## Thickness of a film with (11-20) faces as a control parameter for the mean nearest-neighbour distance of BN (wurtzite)

Calculations at the PBE level with VASP 6.6.1 were used to find the thickness of a film with (11-20) faces for which the mean nearest-neighbour distance of BN (wurtzite) equals 1.462 Å to within 0.003 Å. No runs are possible at settings other than 3.8, 6.4, 8.9 and 11.5 Å.

The search was started at 8.9 Å, where 1.513 Å was found.

A second run at 11.5 Å was made to determine the direction, since the first value was too high. It yielded 1.523 Å.

A step in the opposite direction, to 3.8 Å, was taken because the previous one had increased the deviation. This gave 1.462 Å.

The deviation from the target of 1.462 Å is smaller than the tolerance, and the search was stopped at this point.